The aim is to find the biaxial strain in the (010) plane at which the in-plane stress of Ti3NbO8 (Pmm2) reaches -2.3 GPa, to within 0.4 GPa. This is answered with PBE calculations in VASP. Runs may be carried out at -2.4, -1.2, +1.2 and +2.4 %, and at no other settings.

The first run, at -2.4 %, gives -4.5 GPa.

It is known that more stretching needs more tensile stress. With the present value too low, the search therefore moves to -1.2 %, which returns -2.3 GPa.

The result is within tolerance, which concludes the search.